Which of 10 crystals that contain zinc has a minimum direct gap of 6.23 eV, to within 0.10 eV? The minimum direct gap is calculated for one candidate after another with TASK in GPAW 26.7.0. As input, the calculations used structures previously relaxed with r2SCAN. The mean atomic mass is already known for each candidate and is listed below.

| candidate | structure | mean atomic mass (u) |
|---|---|---|
| Mg3ZnGe2O8 | R-3m | 29.40 |
| ZnCO3 | R-3c | 25.08 |
| Ca2ZnN2 | I4/mmm | 34.71 |
| ZnGeO3 | R-3c | 37.20 |
| Mg3ZnSn2O8 | R-3m | 35.98 |
| ZnSiO3 | R-3c | 28.29 |
| Zn4Se3S | P-43m | 66.31 |
| Zn5HgTe5S | P3m1 | 99.80 |
| Zn2CdTeSe2 | P3m1 | 88.12 |
| ZnSe | zinc blende | 72.18 |

For crystals that contain zinc, earlier results indicate that minimum direct gap mostly falls where mean atomic mass is higher. The search uses this to pick candidates.

The first candidate is Zn2CdTeSe2, with a minimum direct gap of 1.13 eV. Too low. Next is ZnCO3, whose mean atomic mass of 25.08 u is lower, with a result of 6.23 eV. Being within the tolerance, this crystal concludes the search.